We searched 13 crystals of space group Pm for a crystal whose volume per atom equals 9.0 Å³ to within 0.7 Å³, calculating one candidate at a time with PBEsol in VASP.

The search was guided by the known mean atomic mass of each candidate, given in the table below.

\begin{tabular}{lr}
\hline
candidate & mean atomic mass (u) \\
\hline
Zn5HgSe6 & 83.44 \\
Ga5InAs3P3 & 65.09 \\
B4AsPN2 & 22.14 \\
Ge3Sn3N8 & 49.01 \\
Sc3Al3GaBN8 & 25.53 \\
MgMn2CdO4 & 38.82 \\
KAuH2S2 & 50.37 \\
GaInSbAs & 95.31 \\
In2Ag2Au3Sb3 & 140.16 \\
TiNiRu2Si4 & 52.63 \\
CaCdBi4O12 & 65.58 \\
Mg2Hg2TeSe3 & 101.79 \\
CuSnBi2 & 150.05 \\
\hline
\end{tabular}

Earlier results for crystals of space group Pm showed that those with a higher mean atomic mass mostly had a larger volume per atom. This guided the choice of candidates.

The first candidate was Sc3Al3GaBN8, for which the volume per atom came out as 11.4 Å³. As the last result was too high, the search moved to a lower mean atomic mass and took B4AsPN2 (22.14 u), giving 9.2 Å³. This crystal was therefore the one sought, and the search ended.